The task is to find, among 15 crystals that contain aluminium, one with a shear modulus of 68 GPa ± 3 GPa. Candidates are calculated one after another with PBEsol in the unnamed code. The following values of formation energy come from earlier calculations on the candidates.

| candidate | formation energy (eV/atom) |
|---|---|
| TiAl3 (Pmm2) | -0.25 |
| Ti4Al3CoCu8 (P4/mmm) | -0.13 |
| LaScAlGaO6 (R3) | -3.01 |
| AlAgSiTe2Se2 (C2) | -0.34 |
| Al3GaInSb5 (R3m) | -0.10 |
| Al2Au (CdI2 type) | -0.24 |
| Al3As2P (P3m1) | -0.48 |
| AlIn5As3P3 (P3m1) | -0.23 |
| AlIn2Sb3 (P-3m1) | 0.01 |
| Al5InP6 (P31m) | -0.51 |
| Al2GaIn2B3P8 (Pm) | -0.14 |
| TiAl6W (Cmmm) | -0.30 |
| MgAlInO4 (R3m) | -2.45 |
| Ti3AlC2 (P6_3/mmc) | -0.85 |
| Al6SbAs4P (Cm) | -0.39 |

Among crystals that contain aluminium, a higher formation energy has mostly gone together with a lower shear modulus in earlier results. The search uses this as a guide.

Candidate 1 is TiAl6W, giving 106 GPa. The result lies above the target, which points to a higher formation energy. The next candidate is AlIn2Sb3, with 0.01 eV/atom, and it gives 12 GPa. Assuming a linear relation through the last two results, the target corresponds to a formation energy of about -0.17 eV/atom. The remaining candidate closest to this is Al2GaIn2B3P8, with a formation energy of -0.14 eV/atom, and it yields 56 GPa. The value is too low, so the search turns to a lower formation energy: TiAl3, at -0.25 eV/atom, gives 67 GPa. TiAl3 is the crystal sought, with a value of 67 GPa against a target of 68 GPa, found after four runs.